Tuning the volume per atom of GaN (wurtzite) by biaxial strain in the (10-10) plane

This search concerns GaN (wurtzite): which biaxial strain in the (10-10) plane gives a volume per atom of 11.541 Å³, within 0.020 Å³? Each run is a PBEsol calculation in the unnamed code. Only the settings 0, +1, +2 and +3 % are available, so the search is limited to these values.

Run one is at 0 %. It gives 11.371 Å³. So far the result is too low. We know that stretching a crystal usually gives it more volume, so the next run uses +1 %. It gives 11.527 Å³. That result is close enough to the target of 11.541 Å³, and we stop after two runs.